Calculations with TPSS in VASP are used to determine the shear strain between [1-100] and [0001] at which Si6GeC5 (P31m) has a band gap of 1.42 eV, to within 0.01 eV. Structural relaxation had been carried out beforehand with HSE06, and these structures were used without change. No settings other than 0, +1.5, +3 and +4.5 % were considered in the runs.

The search opens with a run at +1.5 %, which gives 1.46 eV. Being above the target, this result calls for a second run to fix the direction. At +4.5 %, the value is 1.39 eV. The last two runs, joined by a straight line, point to roughly +3.2 %. At +3 %, the closest setting available, the value is 1.43 eV. That result is close enough to the target, so no further runs are needed. In total the search took three runs.